### Finding the right biaxial strain in the (010) plane for the volume per atom of FeCoNi2 (Cmmm)

The aim was a volume per atom of 11.076 Å³ for FeCoNi2 (Cmmm), within 0.008 Å³, by adjusting the biaxial strain in the (010) plane. All runs were PET-OMat-S calculations in UPET. I should mention that I'm limited to -0.5, 0, +0.5 and +1 %, and runs at any other setting aren't possible.

A first calculation at 0 % came out at 11.022 Å³.

Because stretching a crystal usually gives it more volume, a value that is too low tells you which side of the range to search. I therefore went to +1 % and got 11.127 Å³.

A straight line through the last two runs reaches the target at about +0.51 %. The nearest available setting is +0.5 %, which gave 11.075 Å³.

That falls within the tolerance, so no further runs were needed.